Using PBEsol in SIESTA, we searched for the biaxial strain in the (0001) plane at which the density of GaCuO2 (P6_3/mmc) came to 6.096 g/cm³, within 0.020 g/cm³. Because runs were possible at -1.5, 0, +1.5 and +3 % only, the search was restricted to this set of settings.

At 0 %, the first calculation gave 6.250 g/cm³.

At this point the value was too high. From physics, stretching a crystal usually lowers its density. Following this, +1.5 % was run next and gave 6.105 g/cm³.

This was within the tolerance of the target, so the search ended.